## Finding the biaxial strain in the (001) plane that gives Al2InN3 (Cmc2_1) a chosen band gap

This record follows a search for the biaxial strain in the (001) plane that brings the band gap of Al2InN3 (Cmc2_1) to 2.64 eV, within 0.02 eV. All runs used r2SCAN in VASP. Results can be looked up for the settings -2, -1, 0, +1 and +2 %, but not for any intermediate setting.

At +2 %, the first run gives 2.50 eV.

With the first run at the edge of the range and its value too low, there is just one direction left. We continue with +1 % and obtain 2.64 eV. This meets the target within the tolerance. In total the search took two runs.